Searching crystals that contain tin for a crystal with a chosen mean nearest-neighbour distance

The task is to pick out, among 13 crystals that contain tin, one with a mean nearest-neighbour distance of 2.73 Å, within 0.03 Å. Each candidate is calculated in turn with PBE in VASP.

The mean atomic mass of all candidates is already available and is shown below.

| candidate | structure | mean atomic mass (u) |
|---|---|---|
| LiInSnSb2 | P-4m2 | 97 |
| Ti3SnO8 | R-3 | 33 |
| Si6Ge3Sn2C | Cm | 53 |
| InCu9SnSb | P4mm | 77 |
| CoSnO2 | Pmmm | 52 |
| NiCuSn3 | P3m1 | 96 |
| InCu6Sn | P4/mmm | 77 |
| Fe2SnPbO6 | R3 | 53 |
| Si6GeSnO16 | Fmmm | 26 |
| Si2Ge3Sn | P3m1 | 65 |
| GeSn | C2/m | 96 |
| Mn3Fe3Sn2N2 | P-4m2 | 60 |
| Sr3Ti2SnO9 | P4/mmm | 41 |

The choice is guided by a trend seen in earlier results for crystals that contain tin: those with a higher mean atomic mass mostly have a larger mean nearest-neighbour distance as well.

The search starts with Si2Ge3Sn, which gives 2.48 Å.

Being too low, the result points towards a higher mean atomic mass, so InCu9SnSb is tried next. Its mean atomic mass is 77 u, and it yields 2.74 Å.

That is within the tolerance, so this crystal is the one the search was looking for, found after two runs.